Target: a mean nearest-neighbour distance of 1.934 Å for TaNbO5 (P2/m), within 0.001 Å. Variable: biaxial strain in the (001) plane. Method: PBEsol in VASP. For this search, runs are limited to -1.5, -0.75, 0, +0.75 and +1.5 %.

A first calculation at 0 % gives 1.927 Å.

With the result too low, the search turns to the side indicated by physics: stretching a crystal usually moves its atoms apart. Accordingly, +1.5 % is run next and returns 1.934 Å.

This is within the tolerance of the target, and the search stops after two runs.